# Search among crystals that contain yttrium for a target elastic constant C11

This page records a search among 10 crystals that contain yttrium for an elastic constant C11 of 290 GPa, within 10 GPa. Each candidate is calculated in turn with PET-MAD-S 1.6 in UPET. For reference, formation energy is listed below for all candidates, taken from calculations made earlier.

| candidate | structure | formation energy (eV/atom) |
|---|---|---|
| YScGaN3 | P3m1 | -1.40 |
| YSn3 | Cu3Au type | -0.40 |
| Y2CuAuSb4 | P-4m2 | -0.70 |
| Y6ZnGaC2 | Fm-3m | -0.51 |
| YSc2Al2N5 | R-3m | -1.75 |
| YGa2 | P6/mmm | -0.78 |
| LaYSi | I4/mmm | -0.64 |
| YZrHCl | R3m | -0.92 |
| YScAg2H8 | I-4 | -0.25 |
| LuYCl6 | Fm-3m | -2.54 |

The candidates were chosen with the help of a trend seen in earlier results for crystals that contain yttrium: where the formation energy is higher, the elastic constant C11 is mostly lower.

LaYSi is calculated first, and its elastic constant C11 comes out as 104 GPa. Since the value is too low, a lower formation energy is looked for. YSc2Al2N5 (-1.75 eV/atom) is chosen and gives 404 GPa. Fitting a straight line to the last two results gives a formation energy of about -1.33 eV/atom. So YScGaN3 is next, at -1.40 eV/atom. Its result is 345 GPa. Following a straight line through the last two results, a formation energy of about -1.07 eV/atom should fit. YZrHCl, with -0.92 eV/atom, is the nearest remaining and gives 111 GPa. Search outcome: no match. According to the guiding rule and the values computed so far, the wanted crystal should have a formation energy in the range -1.40 eV/atom to -0.92 eV/atom. No candidate left untested falls within this range. The closest value, 345 GPa, was given by YScGaN3.